Among 8 crystals of space group P4_32_12, we look for one with a band gap of 1.635 eV, within 0.200 eV. The band gap is calculated with HSE06@PBE using GPAW 26.7.0, for one candidate after another. The crystal structures were relaxed beforehand with PBE, a different method from the one used for these values. The mean atomic mass is already known for every candidate and is listed in the table below.

```
candidate	mean atomic mass (u)
Ge	72.63
TeO2	53.20
GeO2	34.88
SeO2	36.99
SO2	21.35
TeSe2	95.18
C	12.01
SiO2	20.03
```

For crystals of space group P4_32_12, a higher mean atomic mass has mostly gone together with a smaller band gap in earlier results. We use this to decide which candidate to try. The search starts with GeO2, which gives 4.911 eV. This is above the target. A higher mean atomic mass should help. Ge has a mean atomic mass of 72.63 u, and its result is 0.652 eV. As the value falls short of the target, a crystal with a lower mean atomic mass is chosen next. This is TeO2, at 53.20 u, and the result is 3.865 eV. After three runs, it is worth taking stock. The rule behind the search, together with the values computed so far, places the wanted mean atomic mass between 53.20 u and 72.63 u. None of the candidates left to try has a value in that interval, so the search stops at this point. Of the crystals computed, Ge came closest, at 0.652 eV.